**Searching crystals of space group Cm for a given minimum direct gap**

This page records a search among 11 crystals of space group Cm for a minimum direct gap of 2.8 eV (tolerance 0.1 eV). Each candidate was calculated individually with PBEsol as implemented in VASP 6.6.1.

Values of the formation energy from earlier calculations are available for all candidates and are shown in the table.

```
candidate,formation energy (eV/atom)
AlGa5P4N2,-0.3489
Al5InSb4As2,-0.1711
ScIn3B2N6,-0.2824
Sc2InBiO6,-2.4879
La3YO6,-3.5369
MgPb4SeS4,-0.6921
Al2Ga3AsP4,-0.4492
Al3B3AsN5,-0.7136
Al3Ga2AsP4,-0.4724
ZrHfSi2O8,-3.0965
ScGaB2N4,-0.7646
```

Among crystals of space group Cm, a higher formation energy has in earlier results mostly gone together with a smaller minimum direct gap, and the search makes use of this.

The first candidate is Al3Ga2AsP4, whose minimum direct gap comes out as 1.8 eV.

The value lies below the target. ScGaB2N4, whose formation energy is lower at -0.7646 eV/atom, is therefore calculated next and gives 2.1 eV.

The next candidate is Sc2InBiO6, selected for its lower formation energy of -2.4879 eV/atom, since the previous value was too low. Its result is 2.8 eV.

This crystal meets the target within the tolerance and is the one sought.